## Screening of crystals that contain molybdenum for a target density of states near the Fermi level

The density of states near the Fermi level of 14 crystals that contain molybdenum is computed candidate by candidate at the r2SCAN level in the unnamed plane-wave code until a value of 0.629 states/eV per atom within 0.020 states/eV per atom is obtained. The table below lists the previously known mean atomic mass of each candidate.

| candidate | mean atomic mass (u) |
|---|---|
| NbMo3N4 (C2/m) | 54.6 |
| NbCo3Ru3Mo (Pm) | 83.6 |
| RuW2MoC4 (Pmm2) | 76.6 |
| Pt3Mo (I4/mmm) | 170.3 |
| Ti2AlMo (P4/mmm) | 54.7 |
| Ba2MoO4 (I4/mmm) | 62.1 |
| TiMoSiC (P6_3mc) | 46.0 |
| V3Mo2 (R-3m) | 68.9 |
| CoMo (R-3m) | 77.4 |
| RhMo (P4/mmm) | 99.4 |
| Mo2C (P-31m) | 68.0 |
| NbCo4Mo (C2/m) | 70.8 |
| Nb4MoC2N3 (P-6m2) | 53.4 |
| TiMoC2 (P3m1) | 42.0 |

The choice of candidates is guided by earlier results for crystals that contain molybdenum, in which those with a higher mean atomic mass mostly show a higher density of states near the Fermi level. The search begins with NbMo3N4, for which a density of states near the Fermi level of 0.427 states/eV per atom is calculated. The value falls short of the target, so a candidate with a higher mean atomic mass is chosen. For NbCo3Ru3Mo (83.6 u), 0.761 states/eV per atom is obtained. A straight line through the last two results places the target at a mean atomic mass of about 72.1 u. Of the remaining candidates, NbCo4Mo (70.8 u) lies closest and gives 0.738 states/eV per atom. The value exceeds the target, so a candidate with a lower mean atomic mass is chosen. For Ba2MoO4 (62.1 u), 0.391 states/eV per atom is obtained. Linear estimation based on the last two results indicates a mean atomic mass of roughly 68.1 u. The candidate nearest to this, Mo2C at 68.0 u, results in 0.623 states/eV per atom. This crystal is therefore the one sought, and the search was ended after five runs.